The target is a mean nearest-neighbour distance of 2.0291 Å for La3Al2FeO9 (P4/mmm), within 0.0020 Å. I varied the pressure and calculated each setting with PBEsol in GPAW 26.7.0. The runs are limited to 0, 4, 8 and 12 GPa.

At 0 GPa, the first result is 2.0463 Å.

The current value is too high. The relevant fact here is that pressure usually brings the atoms closer together. Following it, the next setting is 8 GPa. That run gives 2.0224 Å.

The linear estimate from the last two runs is about 5.8 GPa. I used 4 GPa, the closest setting, and got 2.0338 Å.

No setting meets the tolerance. 4 GPa and 8 GPa are neighbours, and the target of 2.0291 Å falls between their results. Both miss it by too much. The nearest is 4 GPa at 2.0338 Å. Interpolating linearly, the target would be reached near 5.6 GPa.

I have put every run in the table below, in order.

```
pressure (GPa)  mean nearest-neighbour distance (Å)
0                                            2.0463
8                                            2.0224
4                                            2.0338
```